## Finding the share of Sb replaced by P that gives GaSb (zinc blende) a chosen density

For GaSb (zinc blende), the density should reach 5.537 g/cm³, within 0.070 g/cm³. The task is to find the share of Sb replaced by P at which this happens. Each run is a PBEsol calculation in VASP. We were limited to runs at 0, 25, 50, 75 and 100 %.

The first calculation is at 75 %. The result is 4.651 g/cm³. The result is below the target. With only one run, the direction is not yet known. A second run at 50 % gives 5.041 g/cm³. I drew a straight line through the last two results. It meets the target at about 18 %. The nearest setting is 25 %, which gives 5.343 g/cm³. Following a straight line through the last two points, the target lies near 9 %. The next run is therefore at 0 %. It gives 5.568 g/cm³. The result matches 5.537 g/cm³ within the tolerance. So the search stops after four runs.